We are looking for a crystal among 15 crystals with the Heusler structure that contain nickel whose elastic constant C12 is 127.23 GPa, give or take 5.00 GPa. Each candidate is calculated separately with MACE-MPA-0 in MACE 0.3.16. We start from the formation energy of each candidate, which earlier calculations provide. The table shows the values.

```
candidate  formation energy (eV/atom)
GaNi2Ru                         -0.01
FeNi2Ru                          0.23
FeNi2Rh                          0.08
Ni2PdSn                         -0.23
MgNi2Ge                         -0.29
FeNi2Ir                          0.12
Ni2RuSn                          0.09
MnInNi2                         -0.11
Ni2AuSb                         -0.03
TiAl2Ni                         -0.34
NbNiMo2                          0.23
NiAg2Sn                          0.16
Ni2MoSn                          0.12
MnNi2Sn                         -0.19
MgInNi2                         -0.20
```

We can use a trend from earlier results here. For crystals with the Heusler structure that contain nickel, those with a higher formation energy mostly also have a higher elastic constant C12.

1. Our first candidate, MnNi2Sn, gives an elastic constant C12 of 138.05 GPa.
2. Too high. We pick Ni2PdSn, whose formation energy is lower at -0.23 eV/atom, and obtain 156.79 GPa.
3. The result for Ni2PdSn breaks the rule of thumb, a reminder that the formation energy is not the only factor. The search continues. Since the result is too high, the next candidate should have a lower formation energy. We take TiAl2Ni (-0.34 eV/atom) and get 124.65 GPa.

Its value is close enough to 127.23 GPa, which makes it the crystal we wanted. The search took three runs.